This section concerns the biaxial strain in the (0001) plane needed for the mean nearest-neighbour distance of AlGa7P8 (P3m1) to reach 2.3027 Å, within a tolerance of 0.0020 Å. I ran PET-MAD-S 1.6+D3(BJ) calculations in UPET at successive settings. Calculations can be carried out only at the following settings: -3, -2, -1 and 0 %.

I began at -1 % and obtained 2.3328 Å. It is known that stretching a crystal usually moves its atoms apart. As my value so far was too high, I moved to -3 %, where the calculation gave 2.3036 Å. With this value inside the tolerance, I stopped the search after two runs in total.